**Which pressure gives FeS2 (Pnnm) the right volume per atom**

We want to find the pressure at which FeS2 (Pnnm) has a volume per atom of 13.48 Å³, give or take 0.01 Å³. To get there, we run r2SCAN in the unnamed code. The runs are limited to -2, -1, 0, 0.3, 0.7, 1.5, 5, 7.5 and 10 GPa, with nothing in between.

The first run, at 0.3 GPa, gives 13.45 Å³. The value so far is too low, and we know that pressure lowers the volume per atom. That points us to 0 GPa, which gives 13.48 Å³. So we're within the tolerance, and that ends the search.